Objective: identify which of 12 films that contain lithium has an ionisation energy of 5.670 eV, within 0.100 eV. The ionisation energy is calculated with PBE in GPAW, one candidate at a time. The geometries used here come from an earlier relaxation with PBEsol.

Candidate band gaps from earlier calculations are tabulated below.

| candidate | crystal structure | film | band gap (eV) |
|---|---|---|---|
| Li3Cu2I5(001) | – | 15 Å, Cu at the surface | 0.435 |
| RbLiF2(001) | C2/c | 11.6 Å | 5.144 |
| LiScS2(11-20) | P-6m2 | 8.7 Å | 1.605 |
| Li4NF(001) | I4_1/a | 9.8 Å | 0.950 |
| LiF(110) | rock salt | 15.6 Å | 6.112 |
| Na2Li3I5(001) | – | 15 Å, Na at the surface | 4.118 |
| LiZnPS4(100) | I-4 | 14.3 Å | 2.616 |
| LiZnSnAs2(11-20) | – | 8 Å, Zn at the surface | 0.219 |
| NaLiCl2(11-20) | R-3m | 11.3 Å | 4.763 |
| LiBeBO3(010) | P-1 | 11.9 Å | 4.614 |
| Li3N(10-10) | P6/mmm | 15.6 Å | 0.905 |
| Li2GeO3(100) | Cmc2_1 | 9.6 Å | 3.827 |

Guide for films that contain lithium: a larger band gap mostly means a higher ionisation energy, according to earlier results. Starting with LiF(110), the calculated ionisation energy is 7.147 eV. Since the value exceeds the target, Na2Li3I5(001) is chosen next for its smaller band gap of 4.118 eV. Result: 5.713 eV. This crystal satisfies the requirement, so no further candidates are checked. Total: two runs.